### Search over strain along [0001] under uniaxial stress for a chosen transverse strain in Te (P3_121)

The transverse strain of Te (P3_121) is to be brought to -0.68 % (tolerance 0.07 %) by varying the strain along [0001] under uniaxial stress. Each run uses r2SCAN in the unnamed code. Settings that can be run are limited to -1, -0.5, +0.5 and +1 %.

At -0.5 % the first run gives 0.33 %.

Current value: too high. Since a crystal that is stretched in one direction usually shrinks across it, the next setting is +1 %. Result: -0.64 %.

That meets the target -0.68 % within tolerance. Search stopped after two runs.